### Screening crystals that contain germanium for a target density

For 9 crystals that contain germanium I look for a density of 9.140 g/cm³, allowing 0.200 g/cm³. The density is calculated in the unnamed code with PBE, one candidate after another.

For every candidate I already have the mean atomic mass, as the following table shows.

```
candidate,structure,mean atomic mass (u)
TiAgGe,P-62m,76.12
AlRu2Ge,P4/mmm,75.44
Si3Ge3N8,Pm,29.59
W4SiGe5,Imm2,112.66
GeSnBi2Sb2Se8,P2,106.04
Si5GeP8,Pm,32.92
Mg3CdGe4O8,Pm,37.74
ZrGeO4,P2/c,37.98
VSiGe,I4mm,50.55
```

Earlier results for crystals that contain germanium show that those with a higher mean atomic mass mostly have a higher density, and I use this to guide the choice. I start with TiAgGe and obtain 7.414 g/cm³. The value falls short of the target. Next comes GeSnBi2Sb2Se8, with a higher mean atomic mass of 106.04 u, and it gives 6.047 g/cm³. This goes against the rule: GeSnBi2Sb2Se8 lies further from the target than before. So mean atomic mass alone does not settle the matter, and I continue. To bring the value up I take W4SiGe5, whose mean atomic mass of 112.66 u is higher. It yields 8.955 g/cm³. This crystal meets the target of 9.140 g/cm³, so the search ends here.